Using MACE with MACE-MPA-0, I determine at which biaxial strain in the (10-10) plane the density of AlGa2InO6 (P-3m1) is 5.595 g/cm³, to within 0.008 g/cm³. The set of settings I can compute is fixed to -1.5, -0.75, 0, +0.75 and +1.5 %, and no other setting can be checked.

My first calculation is at -1.5 %, with a result of 5.760 g/cm³. The result so far is too high. Since stretching a crystal usually lowers its density, I move to 0 %, which gives 5.682 g/cm³. I estimate the target at about +1.67 % with a straight line through the previous two runs. Running at +1.5 %, the nearest setting, I obtain 5.601 g/cm³. That meets the target of 5.595 g/cm³ within the tolerance, and the search ends after three runs.